Among 14 crystals of three elements, one with a transverse speed of sound of 1.790 km/s (tolerance 0.100 km/s) is sought. Each candidate is calculated in turn at the PBEsol level in VASP 6.6.1.

The mean atomic mass of each candidate is already known and is listed below.

| candidate | mean atomic mass (u) |
|---|---|
| Ga2BP3 (P3m1) | 40.53 |
| LiGaS2 (P-3m1) | 35.20 |
| VFeSb (half-Heusler) | 76.18 |
| AlNiCu (Imm2) | 49.74 |
| K2MgH4 (I4/mmm) | 15.22 |
| AgAuPt2 (C2/m) | 173.75 |
| CaPb3F8 (Pm-3m) | 67.81 |
| Ga3In2As5 (Cm) | 81.34 |
| Sc2InN3 (Immm) | 41.13 |
| Fe2AsI (P-6m2) | 78.38 |
| Al3BiO6 (C2) | 38.59 |
| LiGaSe2 (I-42d) | 58.65 |
| ZnGa2O4 (spinel) | 38.40 |
| CoNiB2 (Amm2) | 34.81 |

In earlier results for crystals of three elements, mean atomic mass and transverse speed of sound mostly change in opposite directions. Candidates are chosen accordingly.

1. First run: Ga3In2As5, with a transverse speed of sound of 2.525 km/s.
2. Since the value is above the target, AgAuPt2 is chosen next for its higher mean atomic mass of 173.75 u. It yields 1.817 km/s.

This meets the target of 1.790 km/s, so the search ends with this crystal after two runs.